Fermi velocity among crystals that contain manganese

Among 13 crystals that contain manganese, one is sought whose Fermi velocity equals 5.22 ×10⁵ m/s, to within 0.10 ×10⁵ m/s. Candidates are calculated one after another with PW91, using GPAW. The mean nearest-neighbour distances of the candidates are known from previous calculations and are given below.

| candidate | mean nearest-neighbour distance (Å) |
|---|---|
| MnNi2Ge (Heusler) | 2.515 |
| MnInNi2 (Heusler) | 2.620 |
| Mg2MnIn (Heusler) | 2.958 |
| NbMn2Al (Heusler) | 2.597 |
| MnRh2Sn (Heusler) | 2.729 |
| MnZn (CsCl type) | 2.586 |
| MnInCu2 (Heusler) | 2.686 |
| Mn2AlW (Heusler) | 2.554 |
| MnB2 (P6/mmm) | 1.906 |
| NbMnRu2 (Heusler) | 2.681 |
| MnNi3 (Cu3Au type) | 2.520 |
| MnGa (P4/mmm) | 2.651 |
| Mn2SeS (P3m1) | 2.465 |

The choice of candidates rests on earlier findings for crystals that contain manganese, according to which their mean nearest-neighbour distances and Fermi velocities mostly increase together. The first candidate is Mn2SeS, and its Fermi velocity comes out at 1.53 ×10⁵ m/s. This result is too low, so a crystal with a larger mean nearest-neighbour distance is taken next: Mg2MnIn, whose mean nearest-neighbour distance is 2.958 Å. It gives 5.22 ×10⁵ m/s. The target is reached with Mg2MnIn, at 5.22 ×10⁵ m/s, after two runs in total.